**Picking a crystal by its density: a look at crystals of space group P2/m**

The search is for one of 14 crystals of space group P2/m with a density of 15.905 g/cm³, give or take 0.400 g/cm³. Each candidate is calculated in turn with PBEsol in VASP 6.6.1.

What we already know is the mean atomic mass of each crystal:

| candidate | mean atomic mass (u) |
|---|---|
| FeCoO2 | 36.69 |
| NiCuSe2S2 | 57.38 |
| YInB2N4 | 35.17 |
| Zr2CrMo5N8 | 51.64 |
| Ti3Nb2Ru5 | 83.48 |
| LiAu2Pt | 148.99 |
| In2NiCu | 87.97 |
| W3Mo | 161.87 |
| Nb4MnC2S4 | 52.62 |
| WGe4PbO8 | 57.83 |
| Sn2Pb2P2BrCl | 103.64 |
| LaAlAu3Si | 130.81 |
| Co3AuSn4 | 106.08 |
| ZrHf3O8 | 62.89 |

Among crystals of space group P2/m, a higher mean atomic mass has mostly gone together with a higher density in earlier results. That helps decide which candidate to try. We start with Ti3Nb2Ru5, which comes out at 9.474 g/cm³. The value lies below the target. A crystal with a higher mean atomic mass should help, so LiAu2Pt (148.99 u) is next, giving 15.926 g/cm³. This crystal fits the target of 15.905 g/cm³, and the search ends here.